The search covers 13 crystals that contain aluminium, and ends when a candidate with a Young's modulus of 86.73 GPa, within 6.00 GPa, is found. Each SevenNet-l3i5 calculation is done in SevenNet 0.13.0.

Previously calculated values of the formation energy are as follows for each candidate.

```json
[
  {"candidate": "Sc5Al2P7 (C2/m)", "formation energy (eV/atom)": -1.13},
  {"candidate": "Al3NiPtRu (P4mm)", "formation energy (eV/atom)": -0.82},
  {"candidate": "TiAl2W3C2 (P3m1)", "formation energy (eV/atom)": -0.26},
  {"candidate": "MgAlSi (P4/nmm)", "formation energy (eV/atom)": -0.01},
  {"candidate": "AlGaCo (half-Heusler)", "formation energy (eV/atom)": -0.29},
  {"candidate": "Y4AlN5 (R-3m)", "formation energy (eV/atom)": -1.49},
  {"candidate": "Al3BSb2As2 (Pmm2)", "formation energy (eV/atom)": -0.08},
  {"candidate": "Al2CoRh (P4/mmm)", "formation energy (eV/atom)": -0.86},
  {"candidate": "Na2AlGaO4 (C2/m)", "formation energy (eV/atom)": -2.17},
  {"candidate": "ScAlGaInSe6 (R3)", "formation energy (eV/atom)": -0.79},
  {"candidate": "Al3BiO6 (Cm)", "formation energy (eV/atom)": -2.37},
  {"candidate": "TiAl5CoMo (P4/mmm)", "formation energy (eV/atom)": -0.31},
  {"candidate": "Al2Co3Ru3 (P-6m2)", "formation energy (eV/atom)": -0.14}
]
```

Candidates are picked using a trend seen in earlier results for crystals that contain aluminium, where a higher formation energy mostly goes with a lower Young's modulus.

The search starts with Al3BSb2As2, which gives 66.43 GPa.

Since this lies below the target, the next candidate is TiAl5CoMo, with a lower formation energy of −0.31 eV/atom. It gives 64.24 GPa.

Contrary to the rule of thumb, TiAl5CoMo takes the value further from the target. Evidently the formation energy is not the only factor. As the result is too low, the search moves to a lower formation energy, choosing ScAlGaInSe6 (−0.79 eV/atom). This gives 47.71 GPa.

ScAlGaInSe6 goes against the expected trend, moving the result away from the target. Other factors besides the formation energy must matter. As the result is too low, the search moves to a lower formation energy, choosing Sc5Al2P7 (−1.13 eV/atom). This gives 88.63 GPa.

The search is complete after four runs, as this is the crystal sought.